To see where the mean nearest-neighbour distance of EuS (rock salt) comes to 2.962 Å within 0.006 Å, I varied the share of S replaced by Se and calculated each case with PBEsol in VASP. Any run I do has to be at one of 0, 25, 50, 75 and 100 %, as no other settings are possible.

I began with 75 %, which gave 2.952 Å. This was too low. To see which way the value moves, I ran 50 % as well and got 2.921 Å.

Wrong direction. On the other side, at 100 %, I got 2.980 Å. I ended without a setting that works. 75 % and 100 % are adjacent settings whose results bracket 2.962 Å, yet both miss the tolerance. 75 % comes closest at 2.952 Å, and interpolating linearly puts the target near 84 %.